We have 15 crystals of space group Cmm2, and we want the one whose mean nearest-neighbour distance comes to 1.8801 Å, give or take 0.0300 Å. Each candidate gets its own r2SCAN calculation in VASP.

The mean atomic mass is known for each crystal on the list:

```
candidate      mean atomic mass (u)
AlIn3Sb2N2                       80
HfTiV2O8                         38
TaW                             182
AlIn3P2N2                        58
Mg3Zn3Cd2S8                      47
Mg3CdTe2S2                       63
Si3Ge2SnC2                       47
Hf2TiSiO8                        47
Ta2WMoSi8                        72
WMoO6                            47
CdHg3Te2Se2                     141
Zn2CdSnTe2Se2                    97
HfTiV2Se8                        80
AlIn3As2N2                       69
Si5Sn2C                          49
```

For crystals of space group Cmm2, earlier results suggest that a higher mean atomic mass mostly goes with a larger mean nearest-neighbour distance. That tells us which candidate to try.

Starting with AlIn3Sb2N2, the mean nearest-neighbour distance is 2.2312 Å. Too high. Mg3Zn3Cd2S8, whose mean atomic mass is 47 u, is lower in mean atomic mass and gives 2.4020 Å. That went the wrong way: Mg3Zn3Cd2S8 took us away from the target. The mean atomic mass is only a rough guide. To bring the value down, the next candidate should have a lower mean atomic mass. The choice is HfTiV2O8, at 38 u, which gives 1.8923 Å. That settles it: this is the crystal we were looking for, found after three runs.